Finding the share of Si replaced by C that gives Si (C2/m) a set lattice parameter b

SIESTA 5.4.2 calculations with PBEsol guide the search. The target is a lattice parameter b of 2.567 Å for Si (C2/m), within 0.070 Å. We vary the share of Si replaced by C. Only a fixed set of settings is available: 0, 12.5, 50, 75 and 100 %.

We start at 12.5 %. The result is 3.638 Å. The result lies too high. A single run cannot show the trend. We test 75 % and get 2.880 Å. One step more in the same direction: 100 %. The result is 2.528 Å. This is close enough. We end the search here. An interpolation gives about 97.2 % for exactly 2.567 Å.

Read the table from top to bottom to follow the runs as they happened.

```
share replaced (%)  b (Å)
12.5                3.638
75                  2.880
100                 2.528
```